Finding the share of Zr replaced by Hf that gives Zr2NiPtGe2 (P-4m2) a chosen lattice parameter a

The question is this. At what share of Zr replaced by Hf does the lattice parameter a of Zr2NiPtGe2 (P-4m2) reach 4.2336 Å, within 0.0010 Å? We answer it with r2SCAN calculations in the unnamed code. Calculations can be run at 0, 33.3, 66.7, 83.3 and 100 %, and at no other setting.

To begin, we take 66.7 %. This yields 4.2253 Å. The value is below the target. To find out which way to move, we add a run at 0 %. This gives 4.2427 Å. From the last two runs, a linear estimate gives roughly 35 %. The closest setting we can use is 33.3 %. There the value is 4.2338 Å. This is within the tolerance, so the search ends.